In this part I wanted to find out at which strain along [0001] under uniaxial stress the density of Li2HfWO6 (R3) reaches 7.204 g/cm³, within 0.009 g/cm³. To answer this I ran calculations with PBE in VASP. The settings available to me were -4.5, -3, -1.5 and 0 %, and no others.

At -4.5 %, where I began, the value came out as 7.312 g/cm³. The value so far was too high. Since stretching a crystal usually lowers its density, I moved to -1.5 %, which gave 7.230 g/cm³. A linear estimate from the last two runs put the target at about -0.5 %. I could not use that value exactly, so I ran 0 % instead and obtained 7.186 g/cm³. My search ended without a suitable setting. The target of 7.204 g/cm³ falls between the results of -1.5 % and 0 %, and since these are neighbours, there is nothing in between to try. The closest result is 7.186 g/cm³, for 0 %. Interpolating linearly, I would expect the target at about -0.6 %.